Which of 10 crystals that contain aluminium reaches a cohesive energy of 2.23 eV/atom within 0.05 eV/atom? We answer this by calculating each candidate in turn with Hartree-Fock in VASP. Before these calculations, we relax the crystal structures with HSE06. The known mean atomic mass of all candidates appears in the table below.

| candidate | structure | mean atomic mass (u) |
|---|---|---|
| AlCuS2 | R-3m | 38.7 |
| AlAuS2 | P3m1 | 72.0 |
| AlCdAsS | R3m | 61.6 |
| AlAgS2 | P3m1 | 49.7 |
| AlAgO2 | R-3m | 41.7 |
| ZnAlSbSe | R3m | 73.3 |
| AlB2SbAs2 | P3m1 | 53.4 |
| AlB2SbP2 | P3m1 | 38.7 |
| ZnAlAsSe | R3m | 61.6 |
| AlCuO2 | R-3m | 30.6 |

The choice follows a trend in earlier results for crystals that contain aluminium: a higher mean atomic mass usually comes with a lower cohesive energy.

AlAgS2 comes first and gives 2.33 eV/atom. The result exceeds the target. We therefore pick AlB2SbAs2, whose mean atomic mass is higher at 53.4 u, and obtain 2.23 eV/atom. This crystal meets 2.23 eV/atom, and the search concludes.